## Identifying a crystal with a prescribed elastic constant C12 among crystals of two elements

We searched among 10 crystals of two elements for one with an elastic constant C12 of 60.0 GPa, within 6.0 GPa, calculating the elastic constant C12 with MACE-MPA-0 in MACE 0.3.16 for one candidate at a time.

The following table gives, for each candidate, the volume per atom known from earlier calculations.

\begin{tabular}{lrr}
\hline
candidate & structure & volume per atom (Å³) \\
\hline
ZnS & P6\_3mc & 20.24 \\
HfB2 & P6/mmm & 9.98 \\
W4C3 & R-3m & 11.16 \\
Fe5Pd & P-3m1 & 12.63 \\
CdO & wurtzite & 17.03 \\
Al4Ge & R-3m & 25.20 \\
GaTe & rock salt & 25.95 \\
Cu2Mo & P6/mmm & 13.01 \\
Al2Pt & P4/mmm & 17.62 \\
Co7Si4 & P-6m2 & 11.44 \\
\hline
\end{tabular}

The choice of candidates was guided by earlier results for crystals of two elements, in which a larger volume per atom mostly goes together with a lower elastic constant C12.

1. The search started with Al4Ge, whose elastic constant C12 comes out as 51.2 GPa.
2. This is below the target, so we turned to a crystal with a smaller volume per atom, namely ZnS (20.24 Å³), which gives 56.4 GPa.

This crystal is therefore the one sought, and the search ended after two runs.